# Screening of crystals that contain bromine for a chosen Debye temperature

The aim is to identify, among 13 crystals that contain bromine, one with a Debye temperature of 107.15 K (within 6.00 K), calculating candidates one after another with PET-OMat-S in UPET.

Each candidate's volume per atom has been obtained in earlier calculations. The values are summarised in the following table.

```
candidate           structure  volume per atom (Å³)
WSBr                    F-43m                21.501
Cs2CdPbBr6             P4/mmm                39.261
Cu3BrCl2                 Immm                17.582
TlBr                rock salt                38.823
In2Ni3PBr                 R3m                17.186
RbHgBr3      cubic perovskite                36.035
Li6VBr8                 Fm-3m                22.287
Cs2Pb2BrCl5              Cmmm                38.714
Ag3BrCl2                 Immm                22.968
Cs3SbAsBr9               P3m1                39.490
Cs4NbBiBr12              R-3m                41.930
Sr2CaAsBr3             P4/mmm                33.980
SrCa2AsBr3             P4/mmm                32.177
```

Among crystals that contain bromine, a larger volume per atom has mostly gone with a lower Debye temperature in earlier results, and the choice of candidates follows this trend. The search opens with Cs4NbBiBr12, whose Debye temperature comes out at 77.85 K. Since the value is below the target, the next choice is Cs2Pb2BrCl5, whose volume per atom is smaller at 38.714 Å³. The result is 135.16 K. Joining the last two results by a straight line gives an estimated volume per atom of about 40.286 Å³, and Cs3SbAsBr9, with 39.490 Å³, is the closest candidate left. Its result is 105.01 K. This crystal is therefore the one sought, and the search ends here.